Which strain along [100] under uniaxial stress gives MgZnO2 (P4/mmm) a mean nearest-neighbour distance of 2.0924 Å, within 0.0020 Å, is the question here, and calculations with PBEsol in VASP settle it. Only the settings -4.5, -3, -1.5 and 0 % enter the calculations, so the answer must come from among them.

We begin at 0 % and obtain 2.1192 Å. The value so far is too high. Since stretching a crystal usually moves its atoms apart, the search moves to −3 %, which gives 2.0976 Å. The last step goes the right way but not far enough, so the next run moves further, to −4.5 %, and gives 2.0853 Å. The neighbouring settings −4.5 % and −3 % give results on either side of 2.0924 Å, but neither falls within the tolerance. The closer of the two is −3 %, with 2.0976 Å. A straight line between the two results reaches the target at about −3.6 %.